The aim here is to find the biaxial strain in the (0001) plane that gives TaSe2 (CdI2 type) a maximum zone-centre phonon frequency without LO shift of 261 cm⁻¹, within 1 cm⁻¹. I ran the calculations with optB88-vdW in SIESTA. Runs can be done at -2, -1, 0, +1 and +2 % and at no other setting.

The first run, at +2 %, gave 239 cm⁻¹. My first run used a setting at one end of the available range, and its value was already too low. That left only the settings on one side, so I ran 0 % next, which gave 250 cm⁻¹. Drawing a straight line through the last two results, I expected the target near -2.0 %. The closest setting I could use was -2 %, which gave 261 cm⁻¹. Since this lies within the tolerance, no further runs were needed. The search took three runs in total.